Choosing among point defects in crystals that contain oxygen by change in volume per atom

Which crystal has a change in volume per atom of 1.790 %, within 0.200 %? There are 11 point defects in crystals that contain oxygen to choose from. We calculate the change in volume per atom for one at a time, with HSE06 in VASP.

Each candidate's distance to the site's neighbours is known from earlier calculations and is shown in the table.

| candidate | crystal structure | defect | mean distance to neighbours (Å) |
|---|---|---|---|
| Si2N2O | Cmc2_1 | 25% Sb | 2.4643 |
| MgO | rock salt | Ca-doped, cell of 54 atoms | 2.2194 |
| YVO4 | I4_1/amd | 25% Ta | 1.8384 |
| GaInO3 | P6_3/mmc | 25% Al | 1.8902 |
| ZrO2 | P4_2/nmc | Ag-doped, cell of 24 atoms | 2.0566 |
| In2O3 | R-3c | P-doped, cell of 30 atoms | 2.5714 |
| KZn2BBr2O3 | R32 | Cd-doped, cell of 63 atoms | 2.1764 |
| Al2O3 | R-3c | Cu-doped, cell of 40 atoms | 1.9663 |
| Sr2TaAlO6 | Fm-3m | 16.7% S | 2.5438 |
| PbTiO3 | P4mm | 25% V | 1.9043 |
| Bi2SeO2 | I4/mmm | 20% Te | 3.5781 |

To choose, we look at earlier results for point defects in crystals that contain oxygen. There, a larger change in volume per atom mostly goes with a larger distance to the site's neighbours.

For GaInO3 with 25% Al, the first candidate, we get -1.626 %.

The result lies below the target. So we turn to Ag-doped ZrO2, which has a larger distance to the site's neighbours of 2.0566 Å. Its value is 1.726 %.

This is the crystal sought. We found it after two runs.